## Finding the biaxial strain in the (0001) plane that gives GaInO3 (R-3) a set minimum direct gap

We sought the biaxial strain in the (0001) plane at which the minimum direct gap of GaInO3 (R-3) reached 1.372 eV to within 0.030 eV, using PBE calculations in VASP 6.6.1. The available runs covered 0, +1.2, +2.4 and +3.6 % and no other settings.

We started at 0 %, which gave 1.643 eV.

Because the first run, at an extreme setting, already gave a value that was too high, the search could only move in one direction. +2.4 % came next and gave 1.354 eV.

This was within the tolerance, and the search ended after two runs.

By interpolation, the setting for exactly 1.372 eV was about +2.25 %.